# Tuning the density of Ti2O3 (R-3c) through the biaxial strain in the (0001) plane

The aim here is to find the biaxial strain in the (0001) plane at which Ti2O3 (R-3c) has a density of 4.470 g/cm³, to within 0.005 g/cm³, using PET-OMat-S in UPET 0.3.1. Runs are only possible at the following settings: 0, +1, +2 and +3 %.

At 0 %, the starting point, the result is 4.509 g/cm³.

It is well established that stretching a crystal usually lowers its density. With the current value too high, the sensible next choice is +1 %, and it yields 4.473 g/cm³. This is close enough to the target of 4.470 g/cm³, within the tolerance, and the search ends after two runs.